The question addressed here is what strain along [0001] under uniaxial stress gives Ge3Sn (P6_3mc) a transverse strain of 0.880 %, within 0.090 %. It is answered by a sequence of GFN1-xTB calculations in tblite. Calculations are available only at the following settings: -3, -1.5, +1.5 and +3 %.

The initial setting is +3 %, and the corresponding result is -0.906 %. So far the result is too low. It is known that a crystal that is stretched in one direction usually shrinks across it. The search therefore moves to -1.5 %, which yields 0.439 %. A linear estimate based on the last two results places the target near -3.0 %. The closest setting that can be used is -3 %, and it yields 0.887 %. This lies within the tolerance around the target of 0.880 %, and the search ends after three runs.